Which of 10 crystals of space group P-42_1m that contain oxygen reaches a maximum zone-centre phonon frequency without LO shift of 697.4 cm⁻¹, within 10.0 cm⁻¹? Candidates are calculated one after another with PBE in the unnamed plane-wave code. The mean nearest-neighbour distance of each candidate is known from earlier calculations and is listed below.

| candidate | mean nearest-neighbour distance (Å) |
|---|---|
| AlGaTeO6 | 1.93 |
| Sc2Si3N4O3 | 1.76 |
| La2Si3N4O3 | 1.83 |
| TiRuO4 | 1.95 |
| TiSiO4 | 1.81 |
| Lu2Si3N4O3 | 1.79 |
| Ti2Sn3O10 | 2.01 |
| AlGaSeO6 | 1.86 |
| TiNbO4 | 2.00 |
| AlGaWO6 | 1.92 |

Earlier results for crystals of space group P-42_1m that contain oxygen mostly pair a larger mean nearest-neighbour distance with a lower maximum zone-centre phonon frequency without LO shift. The next candidate is chosen on that basis. The first candidate is TiNbO4, with a maximum zone-centre phonon frequency without LO shift of 631.1 cm⁻¹. The value is too low. AlGaTeO6, whose mean nearest-neighbour distance is smaller at 1.93 Å, gives 755.8 cm⁻¹. Estimating linearly, the target corresponds to a mean nearest-neighbour distance of about 1.96 Å. TiRuO4, at 1.95 Å, is run next and gives 701.4 cm⁻¹. The result lies within the tolerance, so the search stops at this crystal.